## Finding the biaxial strain in the (001) plane that gives Al2Ni3Ag3 (Pmm2) the wanted volume per atom

The question is simple to state: what biaxial strain in the (001) plane gives Al2Ni3Ag3 (Pmm2) a volume per atom of 14.30 Å³, to within 0.02 Å³? Calculations with PBE in VASP 6.6.1 provide the answer. I can only run the calculation at the following settings: -2, -1, 0, +1 and +2 %.

At 0 % the calculation gives 14.20 Å³. My result is too low at this point. Since stretching a crystal usually gives it more volume, the next setting should be +1 %. It gives 14.31 Å³. With this I have reached 14.30 Å³ within the tolerance, after two runs in all. An interpolation between the runs suggests that exactly 14.30 Å³ corresponds to about +0.91 %.